Tuning the minimum direct gap of Zn2SiGeN4 (Pc) through the biaxial strain in the (010) plane

The task was to set the biaxial strain in the (010) plane so that Zn2SiGeN4 (Pc) had a minimum direct gap of 2.370 eV, within 0.040 eV. Calculations with LDA in GPAW answered it. A prior relaxation with PBEsol supplied the crystal structures. We could run the calculations at -3, -1.5, 0, +1.5 and +3 % and at no other settings.

The search began at 0 %, which gave 2.832 eV. The value lay above the target. One run could not tell us which way to move. At +3 %, we got 2.343 eV. This was within the tolerance. The search stopped.